## Finding a crystal with a set volume per atom among crystals of three elements

The goal is a volume per atom of 17.77 Å³, to within 0.50 Å³, among 9 crystals of three elements. Candidates are calculated one after another with PBE in VASP. The table gives the known mean atomic mass of every candidate.

```
candidate           mean atomic mass (u)
MgFe2O4 (I4_1/amd)                  28.6
Zn5Ni4Ag (P4/mmm)                   67.0
MnCrB8 (P2/m)                       19.3
ScTaO4 (Pbcn)                       48.3
In3SbS4 (I-43m)                     74.3
Dy3FeGe2 (Pnma)                    114.8
Nb6GaSb (Pm-3)                      93.6
MnFe2Pt9 (P4/mmm)                  160.2
Mn3Co5C2 (P4/mbm)                   48.4
```

Earlier results for crystals of three elements show that those with a higher mean atomic mass mostly have a larger volume per atom. This guides the choice of candidates. The first candidate is ScTaO4, with a volume per atom of 11.80 Å³. Too low, so next comes a crystal with a higher mean atomic mass: Nb6GaSb, at 93.6 u. It gives 17.99 Å³. That is the crystal sought. Search complete after two runs.